**The density of Mg2Pb (antifluorite) as a function of pressure**

This section locates, by PET-OMAD-S calculations in UPET, the pressure for which the density of Mg2Pb (antifluorite) equals 5.732 g/cm³ within 0.030 g/cm³. Calculations are available only at 0, 1.5, 3 and 4.5 GPa.

A first run at 0 GPa returns 5.341 g/cm³. It is known that pressure raises the density. As the result was too low, the search moved to 1.5 GPa and obtained 5.525 g/cm³.

A straight line through the two most recent points meets the target near 3.2 GPa. The run at 3 GPa, the nearest possible setting, yields 5.726 g/cm³. The target of 5.732 g/cm³ is thus met within the tolerance, and the search stops here.